## Finding the biaxial strain in the (100) plane that gives Ta3VO10 (Pm) the wanted density

Using PET-MAD-S 1.6 in UPET, I search for the biaxial strain in the (100) plane at which the density of Ta3VO10 (Pm) equals 6.55 g/cm³, within 0.01 g/cm³. I can only run the calculation at the following settings: -1.5, -0.75, 0, +0.75 and +1.5 %.

At 0 % the calculation gives 6.69 g/cm³. My result is too high at this point. Since stretching a crystal usually lowers its density, the next setting should be +0.75 %. It gives 6.62 g/cm³. Fitting a straight line through the two latest runs, I estimate +1.50 %. At +1.5 %, the closest setting available, the value is 6.55 g/cm³. This result lies within the tolerance of the target value, so no further run is needed.